### The shear strain between [11-20] and [0001] at which ScB2 (P6/mmm) reaches a target mean nearest-neighbour distance

At which shear strain between [11-20] and [0001] does the mean nearest-neighbour distance of ScB2 (P6/mmm) come to 2.044 Å? We accept results within 0.001 Å. The calculations use CHGNet 0.3.0 in the chgnet package. Only the following settings are possible for the runs: 0, +1.5, +3 and +4.5 %.

At 0 %, the first run gives 2.055 Å. The search started at one end of the range, and the result was too high. That leaves only the settings on one side. I chose +1.5 % for the next run. The result was 2.049 Å. A linear estimate from the last two runs gives about +2.7 %. The closest setting we have is +3 %. The run there gives 2.044 Å. So the target of 2.044 Å is met within the tolerance. It took three runs.

Table of all runs, in the order they were carried out:

| strain (%) | mean nearest-neighbour distance (Å) |
|---|---|
| 0 | 2.055 |
| 1.5 | 2.049 |
| 3 | 2.044 |